### Screening crystals that contain sodium for a chosen band gap

Which of 9 crystals that contain sodium has a band gap of 4.50 eV, within 0.20 eV? The search answers this by calculating one candidate at a time with PBE in Quantum ESPRESSO.

The table shows the formation energy for each candidate. These values were obtained in earlier calculations.

```
candidate   structure  formation energy (eV/atom)
Na2YAuI6        Fm-3m                     -0.9761
NaLaRu2O6       I-42m                     -1.6625
NaBiTe2          R-3m                     -0.5480
NaCl        NiAs type                     -1.7846
Na5In3O4       I4/mmm                     -0.9009
NaZnP2HO7         P-1                     -1.9596
Na2NbAuO4       P-6m2                     -1.4695
NaBF4            Cmcm                     -2.9400
NaHf2CuSe5       Cmcm                     -1.1689
```

Among crystals that contain sodium, a higher formation energy mostly goes with a smaller band gap. The search uses this to pick candidates.

Candidate 1 is NaLaRu2O6, with a band gap of 0.00 eV.

Too low a value calls for a lower formation energy. The next candidate is NaBF4, at -2.9400 eV/atom. The result is 7.76 eV.

This is above the target. The next crystal is NaZnP2HO7, whose formation energy of -1.9596 eV/atom is higher. It gives 4.54 eV.

The tolerance is met. The search ends after three runs.